Crystals of three elements: screening by minimum direct gap

Using GLLB-SC in GPAW, candidates from 11 crystals of three elements are calculated one after the other until one has a minimum direct gap within 0.200 eV of 3.753 eV. No relaxation was part of these runs. The structures had already been relaxed with rev-vdW-DF2. Already available for every candidate is the mean atomic mass, listed here.

```
candidate,structure,mean atomic mass (u)
Pb4Se3S,Pmm2,137
B8AsN7,Fmm2,16
AlB2N3,Cmcm,15
B6SbN5,R32,21
MgGeF4,Pmn2_1,29
SnPbO2,P4mm,89
WTeS,Pm,114
PbSnS2,Pmc2_1,98
Cd3SnBr8,P-6m2,91
SrGeS3,R3m,51
InB2N3,Amm2,30
```

Previous data on crystals of three elements link a higher mean atomic mass to a smaller minimum direct gap in most cases, and that steers which candidate comes next.

Starting with SrGeS3, the result is 0.785 eV. Below target, so the next pick is AlB2N3, whose mean atomic mass, 15 u, is lower. Result: 4.781 eV. A linear estimate from the last two results places the target near a mean atomic mass of 24 u. The closest remaining candidate is B6SbN5 (21 u), which gives 1.933 eV. Too low. Next is B8AsN7, which has a lower mean atomic mass (16 u), giving 3.789 eV. That matches the target within tolerance, and the search ends with this crystal.